We look among 9 crystals that contain molybdenum for one with a mean nearest-neighbour distance of 2.0238 Å, within 0.0300 Å. The mean nearest-neighbour distance is calculated for one candidate at a time, with HISS in the unnamed plane-wave code. The mean atomic mass is known for every candidate. It is listed below.

| candidate | structure | mean atomic mass (u) |
|---|---|---|
| Ti2VMoN2 | Imm2 | 45 |
| MoAs | WC type | 85 |
| MoAs | P6_3/mmc | 85 |
| AlMo3 | Pm-3n | 79 |
| Ti2NbMoN2 | Imm2 | 52 |
| PtMo | Pmma | 146 |
| Nb2Co3Mo | R-3m | 76 |
| Mo3Si | Pm-3n | 79 |
| TaW2Mo | Heusler | 161 |

Among crystals that contain molybdenum, those with a higher mean atomic mass mostly have a larger mean nearest-neighbour distance, according to earlier results. The search uses this trend.

We start with MoAs (P6_3/mmc). It gives 2.5177 Å. Too high, so a crystal with a lower mean atomic mass is tried: Ti2VMoN2, at 45 u, which gives 1.9728 Å. A linear estimate from the last two results points to a mean atomic mass near 49 u. The closest remaining candidate is Ti2NbMoN2 (52 u). Its result is 2.0395 Å. It meets the target within the tolerance. The search ends after three runs.